Setting biaxial strain in the (001) plane for a target volume per atom in Al12Sb3As8P (Cm)

This entry seeks the biaxial strain in the (001) plane at which Al12Sb3As8P (Cm) has a volume per atom of 25.29 Å³. A deviation of 0.02 Å³ is accepted. The runs use PBE in VASP. The permitted settings are 0, +0.5, +1 and +1.5 %. Runs at other settings are not possible.

The search starts at 0 %. The value there is 24.83 Å³. The result up to now is too low. The relevant fact is that stretching a crystal usually gives it more volume. This points toward +0.5 %. At +0.5 % the value is 24.98 Å³. Drawing a straight line through the last two results gives about +1.53 %. The closest setting available is +1.5 %. It yields 25.28 Å³. The tolerance is met. The search is complete after three runs.